The question to be answered is which of 13 films that contain silicon has an ionisation energy of 9.37 eV, within 0.09 eV. The ionisation energy is calculated for one candidate at a time with HSE06@PBE in GPAW 26.7.0. Prior to these calculations, each crystal structure was relaxed with r2SCAN. Earlier calculations provide the band gap for every candidate, as given in the following table.

```
candidate       crystal structure             film  band gap (eV)
SiGe4(100)                   C2/m  5.7 Å, H-capped            2.5
Si5Sn(11-20)                 P3m1  8.0 Å, H-capped            1.8
Si4GeSn(11-20)               P3m1  4.0 Å, H-capped            2.7
Si2GeC5(010)                   Cm            6.0 Å            1.1
ZnSiP2(110)                 I-42d            9.5 Å            1.7
SiGe3(010)                   Imm2  6.5 Å, H-capped            1.5
SiSn(11-20)              wurtzite  4.2 Å, H-capped            3.3
Si3Sn(100)                   P2/m  5.7 Å, H-capped            2.0
Si3Ge(11-20)                  R3m  3.9 Å, H-capped            2.9
Si3N4(0001)                P6_3/m            5.9 Å            3.7
SiGe5(100)                  I-4m2  6.0 Å, H-capped            2.1
SiGe2Sn(110)                I-42d  8.4 Å, H-capped            1.7
SiGeO4(001)               P-42_1m            5.6 Å            4.9
```

The selection is guided by earlier results for films that contain silicon, in which a larger band gap mostly accompanies a higher ionisation energy.

The search is begun with SiGe2Sn(110), for which 4.83 eV is obtained. As the result is too low, Si3N4(0001) is taken next, its band gap of 3.7 eV being larger. The calculation gives 7.01 eV. This is too low, so a crystal with a larger band gap is taken next: SiGeO4(001), whose band gap is 4.9 eV. It gives 9.40 eV. Since the target of 9.37 eV is met within the tolerance, this crystal is taken as the answer.